The strain along [010] under uniaxial stress at which the mean nearest-neighbour distance of BaCaCd4Sb4 (P2/m) reaches 2.9997 Å, within 0.0007 Å, was determined from PBE calculations performed with the unnamed plane-wave code. The available settings are restricted to 0, +1.5, +3 and +4.5 %.

The first calculation, performed at +4.5 %, yielded 3.0138 Å.
The value obtained so far was too high. Since stretching a crystal usually moves its atoms apart, the search moved to +3 %, which gave 3.0109 Å.
Since the previous change was insufficient though correct in direction, the next run was made further on, at +1.5 %, yielding 3.0064 Å.
The target is reached at about -0.7 % according to a straight line through the last two results. At 0 %, the closest available setting, 3.0002 Å was found.
With this value, the target is reproduced within the tolerance, and the search was terminated.